# Which strain along [11-20] under uniaxial stress gives InSe (P6_3/mmc) the minimum direct gap I want

I wanted the strain along [11-20] under uniaxial stress at which InSe (P6_3/mmc) has a minimum direct gap of 1.20 eV, to within 0.01 eV. To find it, I ran HSE06+D3 in VASP. Runs are possible at -1, -0.5, 0, +0.5 and +1 % and at no other settings.

I began with 0 % and got 1.29 eV. Since the result is too high and I could not yet tell which way to move, I tried -1 %: 1.34 eV. That step went the wrong way, so I tried +0.5 %, on the other side. It gives 1.23 eV. By a straight line through the two latest results the target lies at about +0.91 %. At +1 %, the closest available, I get 1.20 eV. This lies within the tolerance, which ends the search after four runs.